Task: among 15 crystals of space group I4/mmm, find one with a volume per atom of 17.5 Å³ ± 1.0 Å³. Candidates are calculated one by one with PBEsol+D3(BJ) in VASP. The candidates are listed with their known mean atomic masses:

```json
[
  {"candidate": "Rb", "mean atomic mass (u)": 85.5},
  {"candidate": "TiAl3", "mean atomic mass (u)": 32.2},
  {"candidate": "MoSi2", "mean atomic mass (u)": 50.7},
  {"candidate": "I", "mean atomic mass (u)": 126.9},
  {"candidate": "Mg3Te", "mean atomic mass (u)": 50.1},
  {"candidate": "HfH3", "mean atomic mass (u)": 45.4},
  {"candidate": "HgI", "mean atomic mass (u)": 163.7},
  {"candidate": "SnSe", "mean atomic mass (u)": 98.8},
  {"candidate": "LaC2", "mean atomic mass (u)": 54.3},
  {"candidate": "Ga3Sb", "mean atomic mass (u)": 82.7},
  {"candidate": "Sb", "mean atomic mass (u)": 121.8},
  {"candidate": "CoO", "mean atomic mass (u)": 37.5},
  {"candidate": "Sn", "mean atomic mass (u)": 118.7},
  {"candidate": "CePd2P2", "mean atomic mass (u)": 83.0},
  {"candidate": "Ga", "mean atomic mass (u)": 69.7}
]
```

The selection was guided by earlier results for crystals of space group I4/mmm, according to which those with a higher mean atomic mass mostly have a larger volume per atom.

The first candidate is CoO. Its volume per atom comes out as 9.6 Å³.

Below target, hence a candidate with a higher mean atomic mass: MoSi2 (mean atomic mass 50.7 u) gives 12.9 Å³.

By the linear estimate, the mean atomic mass should be about 69.1 u. Nearest among the remaining crystals: Ga, 69.7 u, giving 16.8 Å³.

This crystal is the one sought, and the search ends here.